# Which of the crystals of space group Pnnm has the wanted band gap

The question here is which of 10 crystals of space group Pnnm has a band gap of 0.576 eV, within 0.050 eV. The band gap is calculated with r2SCAN+rVV10 in VASP, one candidate at a time. The atomic positions and cell shapes were taken from a prior relaxation with PBEsol.

The following table lists the known mean atomic mass of each candidate.

| candidate | mean atomic mass (u) |
|---|---|
| FeB4 | 19.8 |
| PdBi2 | 174.8 |
| Ca3In2As4 | 72.2 |
| CoNiSn2 | 88.8 |
| Ca3In2Bi4 | 131.8 |
| RuP2 | 54.3 |
| RuAs2 | 83.6 |
| InS | 73.4 |
| Al2SiO5 | 20.3 |
| CuSe2 | 73.8 |

The choice is guided by what earlier results show for crystals of space group Pnnm: where the mean atomic mass is higher, the band gap is mostly smaller.

First we calculate PdBi2, which gives 0.000 eV. Too low. Moving to a lower mean atomic mass, the search takes Ca3In2Bi4, at 131.8 u, which returns 0.000 eV. The value lies below the target. The next candidate, CoNiSn2, has a lower mean atomic mass of 88.8 u and yields 0.000 eV. Since the value falls short of the target, Ca3In2As4 was taken next because of its lower mean atomic mass of 72.2 u. The result is 0.610 eV. This crystal is the one the search was for. It took four runs to find it.